**Searching crystals of three elements for a target maximum zone-centre phonon frequency without LO shift**

Among 10 crystals of three elements, the aim is to find one whose maximum zone-centre phonon frequency without LO shift equals 384.0 cm⁻¹ to within 20.0 cm⁻¹. Candidates are calculated one after another with rev-vdW-DF2 in VASP 6.6.1. The volume per atom of the candidates, as obtained in earlier calculations, is summarised in the following table.

| candidate | volume per atom (Å³) |
|---|---|
| WMo3O12 (Cm) | 12.74 |
| TaCrS4 (P-6m2) | 17.70 |
| MoSnS4 (P-3m1) | 20.15 |
| In2Ge2O5 (P-3m1) | 13.64 |
| CdPbBr4 (P2/m) | 32.12 |
| GaInSe2 (R3m) | 27.23 |
| Ge3Te2Se (P3m1) | 25.97 |
| PbTiO3 (P4mm) | 12.78 |
| CdSnS2 (P4mm) | 24.44 |
| AlFe3C (Pm-3m) | 10.44 |

For crystals of three elements, earlier results indicate that the volume per atom and the maximum zone-centre phonon frequency without LO shift mostly move in opposite directions: a larger volume per atom tends to accompany a smaller value of maximum zone-centre phonon frequency without LO shift. The choice of candidates follows this.

1. For WMo3O12, the first candidate, the calculation gives 1008.0 cm⁻¹.
2. Because the result is too high, CdPbBr4 is calculated next. Its volume per atom of 32.12 Å³ is larger, and it yields 145.8 cm⁻¹.
3. A straight line through the last two results places the target at a volume per atom of about 26.77 Å³. Of the remaining candidates, GaInSe2 comes closest with 27.23 Å³, and it gives 257.6 cm⁻¹.
4. From a linear estimate, the target corresponds to a volume per atom of about 21.70 Å³. The search continues with MoSnS4, whose volume per atom of 20.15 Å³ is nearest, and obtains 374.9 cm⁻¹.

The crystal therefore meets the requirement, and no further candidate is examined.